# Searching crystals that contain cadmium for a chosen transverse speed of sound

Among 13 crystals that contain cadmium, we look for one whose transverse speed of sound is 1.33 km/s, give or take 0.04 km/s, using PET-OMat-S in UPET to calculate one candidate after another.

The following table lists the volume per atom of the candidates, known from earlier calculations.

```
candidate,structure,volume per atom (Å³)
Mg3ZnCd4Te5Se3,Pm,32.073
CdPbTeSe,R3m,29.311
Mg2Cd3SeS4,R3m,25.649
CdSnP2,I-42d,26.217
Cd5Te4Se,R3m,35.023
Y2CdSe4,spinel,29.380
CdNi2Ag2Ge,P-6m2,15.402
CdNiTe2,R-3m,23.352
Zn3Cd3TeSe3S2,P31m,26.384
LiCdN,half-Heusler,13.061
Cd3Hg3Te5Se,P3m1,35.553
CdSnSb2,R3m,36.448
Mg4CdS5,P3m1,23.690
```

The search is guided by earlier results for crystals that contain cadmium, in which a larger volume per atom usually came with a lower transverse speed of sound.

Calculated first, LiCdN yields a transverse speed of sound of 1.86 km/s. That is too high, so the next candidate should have a larger volume per atom: CdNiTe2, at 23.352 Å³. It gives 1.71 km/s. The result lies above the target. We move to a crystal with a larger volume per atom, Y2CdSe4 (29.380 Å³), and get 1.90 km/s. The value for Y2CdSe4 moves the wrong way, showing that more than volume per atom matters. The search carries on. Since the result is too high, the search turns to CdSnSb2, whose volume per atom is larger at 36.448 Å³. Its result is 1.36 km/s. This is the crystal the search was looking for, found after four runs.